This section describes a search for the shear strain between [110] and [001] that brings the maximum zone-centre phonon frequency without LO shift of Li2SnPb (Heusler) to 257.0 cm⁻¹, within a tolerance of 1.0 cm⁻¹. All runs used MACE-MPA-0 in MACE. The setting can take only the values 0, +1.5, +3 and +4.5 %, and no other values were available for the calculations.

We started at 0 %, which gives 248.3 cm⁻¹. Because the first run was made at an extreme setting and its value came out too low, the search can move in one direction only. With +1.5 %, the result is 256.4 cm⁻¹. The result falls within the tolerance, which completes the search after two runs.